# Volume per atom of HgCdSe2 (P-4m2) as a function of biaxial strain in the (001) plane

This search uses WC in SIESTA to find out at which biaxial strain in the (001) plane the volume per atom of HgCdSe2 (P-4m2) comes to 29.189 Å³, within 0.010 Å³. For this, the options are -1, -0.5, 0, +0.5 and +1 %, with nothing outside that list.

We start at 0 %, which gives 29.273 Å³.
−0.5 % comes next, because the value is too high and stretching a crystal usually gives it more volume. This run gives 29.215 Å³.
The result moved toward the target without reaching it, so −1 % comes next. It gives 29.141 Å³.
The target of 29.189 Å³ lies between what −1 % and −0.5 % give, and those two are neighbours, so no setting remains to try. Neither result is within tolerance. The best available is −0.5 % with 29.215 Å³, and linear interpolation suggests about −0.68 %.